The question is at which pressure the lattice parameter a of MgSc2O4 (R3m) reaches 3.406 Å, within 0.002 Å. This is answered by calculations with rigid-ion Morse in LAMMPS 22 Jul 2025. The available settings are limited to 0, 2.5, 5 and 10 GPa.

The first run, at 0 GPa, gives 3.420 Å.

The value so far is too high. Since pressure usually shortens the lattice parameters, the next run uses 5 GPa, which gives 3.395 Å.

A linear estimate from the last two runs puts the target at about 2.8 GPa. The closest setting available, 2.5 GPa, was used and gives 3.407 Å.

That lies within the tolerance, and no further runs were needed.